### Adjusting the biaxial strain in the (001) plane to reach a required maximum zone-centre phonon frequency without LO shift of SnO (P4/nmm)

A maximum zone-centre phonon frequency without LO shift of 466.03 cm⁻¹, within 3.00 cm⁻¹, is targeted for SnO (P4/nmm) by varying the biaxial strain in the (001) plane. All runs were made in VASP with rev-vdW-DF2. Runs can only be performed at the following settings: -1.2, 0, +1.2 and +2.4 %.

At 0 %, a value of 443.95 cm⁻¹ is obtained. This is too low, and from one run the direction to go is not known, so a second run is made at +1.2 %. It gives 422.52 cm⁻¹. A straight line through the last two runs reaches the target at about −1.2 %. The nearest available setting is −1.2 %, which gives 465.65 cm⁻¹. With this, the tolerance is satisfied and the search was stopped.